At which share of Mg replaced by Zn does the maximum zone-centre vibration frequency of Mg2TeS (P3m1) reach 342.4 cm⁻¹, within 1.0 cm⁻¹? Calculations with PBEsol in the unnamed code answer this. Values are available at 0, 33.3, 66.7 and 83.3 %. Other settings have no entries.

First run: at 83.3 %, 364.4 cm⁻¹.

The first run used a setting at one end of the range. Its result was too high. Only settings on one side are left. The next run uses 66.7 % and gives 353.1 cm⁻¹.

The last step helped, but not enough. Next is 0 %. It gives 342.5 cm⁻¹.

This matches the target of 342.4 cm⁻¹ within the tolerance. The search stops after three runs.